For Si (P6_3/mmc), the mean nearest-neighbour distance depends on the biaxial strain in the (0001) plane. The aim is to find the setting that gives 2.367 Å within a tolerance of 0.001 Å, and PBEsol calculations in VASP 6.6.1 are used for this. Only a limited set of settings is available for the calculations, namely 0, +1.2, +2.4 and +3.6 %.

First, the calculation is carried out at 0 %. The result is 2.348 Å.

The next setting is fixed by the observation that stretching a crystal usually moves its atoms apart. As the present value is too low, the run is made at +1.2 %. It gives 2.368 Å. The target of 2.367 Å is thus met within the tolerance, and the search is complete after two runs.